# Searching among point defects in crystals that contain germanium for a target maximum gap near the Fermi level

Using GPAW with r2SCAN, we calculate the maximum gap near the Fermi level of one candidate at a time until one of the 10 point defects in crystals that contain germanium comes within 0.03 eV of 1.15 eV.

Before starting, it helps to look at what is already known. The distance to the site's neighbours of each candidate has been calculated before and is given below.

| candidate | crystal structure | defect | mean distance to neighbours (Å) |
|---|---|---|---|
| Si3Ge | P-4m2 | Ga-doped, cell of 32 atoms | 2.404 |
| SiGe3O8 | P2/m | 12.5% F | 2.209 |
| SiGe6 | R-3m | Sb-doped, cell of 42 atoms | 2.634 |
| HfGeSn2O8 | Immm | In-doped, cell of 24 atoms | 2.133 |
| Ge2SnTe3 | Cm | Bi-doped, cell of 24 atoms | 3.202 |
| CdGeP2 | I-42d | Se-doped, cell of 32 atoms | 2.523 |
| Si2Ge3 | Cm | 12.5% B | 2.117 |
| Si7Ge | Cm | 3.57% Al | 2.428 |
| Si5Ge | Cm | 25% Sb | 2.578 |
| Si3Ge3N8 | R-3m | S-doped, cell of 28 atoms | 2.217 |

Earlier results for point defects in crystals that contain germanium suggest a trend: a larger distance to the site's neighbours usually comes with a smaller maximum gap near the Fermi level. The choice of candidates follows this trend.

We start with Si5Ge with 25% Sb. Its maximum gap near the Fermi level is 0.47 eV. Too low. We therefore choose S-doped Si3Ge3N8, with a smaller distance to the site's neighbours of 2.217 Å, and obtain 1.16 eV. This result agrees with 1.15 eV within the tolerance, and the search ends with this crystal after two runs.